Adjustment of biaxial strain in the (0001) plane to reach the required in-plane stress of Al2SeS (P-6m2)

At which biaxial strain in the (0001) plane does the in-plane stress of Al2SeS (P-6m2) come to −1.1 GPa, within 0.2 GPa? Calculations with r2SCAN+D4 in VASP answer this. Runs are available only at the following settings: -1.6, -0.8, +0.8 and +1.6 %.

The search starts at +1.6 %, which gives 2.0 GPa. Value so far: too high. Known behaviour: more stretching needs more tensile stress. Next setting: +0.8 %, result 1.0 GPa. The last two runs, joined by a straight line, give an estimate of about −0.88 %. The next run is at −0.8 %, the nearest setting available, and gives −1.1 GPa. The result meets the target of −1.1 GPa within tolerance. The search ends after three runs.

The table below lists every run described above, in order of execution.

| strain (%) | in-plane stress (GPa) |
|---|---|
| 1.6 | 2.0 |
| 0.8 | 1.0 |
| −0.8 | −1.1 |